The aim here is to find the pressure at which the change in volume per atom of La2V2O9 (C2/m) reaches -4.26 %, within 0.30 %. Calculations with SevenNet-l3i5 in SevenNet 0.13.0 provide the answer. Because runs can only be performed at 2.5, 5, 7.5 and 10 GPa, the question comes down to choosing among these settings.

A first calculation at 10 GPa yields -7.82 %. Since the opening run was already at an extreme setting and fell short, the search could only move in one direction from there. It turned next to 7.5 GPa, which yields -5.99 %. A linear estimate from the last two runs points to roughly 5.1 GPa, so the next run uses the nearest available setting, 5 GPa, and yields -4.06 %. That is within the tolerance, so the search ends there, after three runs.